To find the pressure at which Sr2ZrPbO6 (Fm-3m) attains a maximum zone-centre phonon frequency without LO shift of 870 cm⁻¹, within 3 cm⁻¹, we performed a series of r2SCAN calculations with VASP 6.6.1. Since runs are possible only at 0, 2.5, 5 and 7.5 GPa, the answer is restricted to these values.

The search started from 0 GPa, which gives a value of 808 cm⁻¹. With the first run at the edge of the range giving too low a value, the search could continue in one direction only, and the run at 2.5 GPa then gave 829 cm⁻¹. A straight line through the last two results reaches the target at about 7.4 GPa. The nearest available setting is 7.5 GPa, which gives 868 cm⁻¹. The result is thus within the tolerance, and the search concluded after three runs in total.